Which pressure gives MgB2 (P6/mmm) the required density

PET-OMat-S calculations in UPET locate the pressure that gives MgB2 (P6/mmm) a density of 2.94 g/cm³, within 0.02 g/cm³. The available runs cover 0, 5, 10 and 20 GPa and no settings in between.

We start at 0 GPa and obtain 2.64 g/cm³. The current result is too low, and pressure raises the density. The search therefore tries 10 GPa next and obtains 2.81 g/cm³. The straight line through the two latest runs hits the target at about 17.6 GPa. We take 20 GPa, the nearest setting, and obtain 2.95 g/cm³. This lies within the tolerance around the target of 2.94 g/cm³, so the search stops after three runs.